We want to know the pressure at which Ta3Si5 (P4/mmm) has a volume per atom of 14.09 Å³, to within 0.06 Å³. The runs below were done with PET-OMat-S in UPET 0.3.1. Results can be looked up for the settings 0, 5, 10 and 15 GPa, but not for any intermediate setting.

The first run, at 5 GPa, gives 14.81 Å³. Given that the value is too high and that pressure lowers the volume per atom, the appropriate next setting is 10 GPa. It yields 14.42 Å³. A straight line through the two latest points meets the target at roughly 14.2 GPa, so the next run is at the nearest available setting, 15 GPa. It yields 14.08 Å³. The result lies within the tolerance, and no further runs are needed.